Which of the crystals of space group Cc that contain oxygen has the wanted longitudinal speed of sound

Which of 9 crystals of space group Cc that contain oxygen has a longitudinal speed of sound of 5.40 km/s, within 0.05 km/s? The longitudinal speed of sound is calculated for one candidate at a time, with MACE-MPA-0 in MACE 0.3.16.

Each candidate has a known mean nearest-neighbour distance. These values come from earlier calculations and are listed below.

```
candidate  mean nearest-neighbour distance (Å)
YNbMn2O6                                2.0270
NbSbO5                                  1.9360
YNbZn2O6                                1.9817
Mg2HfSiO6                               1.8466
Mg2SiSnO6                               1.8396
SrGa2O4                                 1.9477
YNbCd2O6                                2.0749
BaGa2O4                                 1.9834
HfSiN2O                                 1.7317
```

A rule from earlier results applies to crystals of space group Cc that contain oxygen. Those with a larger mean nearest-neighbour distance mostly have a lower longitudinal speed of sound. So the mean nearest-neighbour distance guides the choice.

Candidate one is Mg2HfSiO6. Its calculated longitudinal speed of sound is 5.77 km/s.

Above target, so the search turns to a larger mean nearest-neighbour distance. NbSbO5 has 1.9360 Å and gives 6.01 km/s.

NbSbO5 did not follow the trend. Its result lies further from the target. Clearly mean nearest-neighbour distance is only part of the picture. The search goes on. Since the result lies above the target, the next candidate should have a larger mean nearest-neighbour distance. The choice is YNbMn2O6 (2.0270 Å), giving 5.43 km/s.

Close enough. This is the crystal with a result near 5.40 km/s, and no more candidates are needed.